The task: find one of 13 crystals that contain nitrogen whose effective hole mass is 1.37 mₑ, within 0.04 mₑ. We calculate candidates one by one with GLLB-SC in GPAW 26.7.0. r2SCAN provides the relaxed structures. The calculations here start from them.

Earlier calculations give the minimum direct gap of each candidate. The table lists them.

| candidate | structure | minimum direct gap (eV) |
|---|---|---|
| MgCN2 | R-3m | 7.23 |
| Al2GaN3 | C222 | 5.13 |
| InAlN2 | Pca2_1 | 2.81 |
| HfGe5N8 | R-3m | 2.00 |
| TiZnN2 | P3m1 | 2.56 |
| BaGe6N8 | Imm2 | 4.99 |
| ZnSiN2 | Pna2_1 | 5.44 |
| ZnMoN2 | P6_3/mmc | 1.71 |
| Hf3N4 | I-43d | 3.76 |
| SrGe6N8 | Imm2 | 5.19 |
| B2PN | P-4m2 | 0.80 |
| Ga5InN6 | Cm | 2.26 |
| BN | zinc blende | 11.34 |

The choice follows a trend from earlier results for crystals that contain nitrogen: a larger minimum direct gap mostly comes with a larger effective hole mass.

First we calculate MgCN2. We get 1.54 mₑ. Too high. ZnSiN2 has a smaller minimum direct gap, 5.44 eV. Its result is 1.38 mₑ. This is the crystal we are looking for, so the search ends.